### Setting the pressure for a target volume per atom in Co2Cu4PdPt (P4mm)

For Co2Cu4PdPt (P4mm), the goal is a volume per atom of 12.7 Å³, with a tolerance of 0.1 Å³. The setting to vary is the pressure, and each run is a PBE calculation in VASP. The available runs cover 0, 5, 10 and 15 GPa and nothing in between.

The first run, at 15 GPa, gives 11.8 Å³. The value so far is too low. Since pressure lowers the volume per atom, the next setting to try is 10 GPa, which gives 12.1 Å³. Treating the change between the last two runs as linear, we expect the target near 0.0 GPa. The run at 0 GPa, the nearest available, gives 12.7 Å³. This result falls inside the tolerance, and the search stops here.